The question is which shear strain between [110] and [001] brings the minimum direct gap of BaSrZr2O6 (Fm-3m) to 3.075 eV, within 0.010 eV. Calculations with optB88-vdW in CP2K answer it. The available settings are 0, +1.12, +2.25 and +3.38 %. No others can be run.

The first run, at 0 %, gives 3.192 eV. The first setting lay at the edge of the range. The resulting value was too high. The search could only continue in one direction. It continued with +1.12 %. The value there is 3.146 eV. A straight line through the last two runs reaches the target near +2.8 %. The nearest available setting is +3.38 %. It gives 3.041 eV. The linear estimate from the last two runs is about +2.6 %. The closest setting on offer is +2.25 %. The result is 3.095 eV. Settings +2.25 % and +3.38 % are neighbours. Their results enclose 3.075 eV. Neither is within the tolerance. The nearest result belongs to +2.25 %: 3.095 eV. A linear estimate gives about +2.7 %.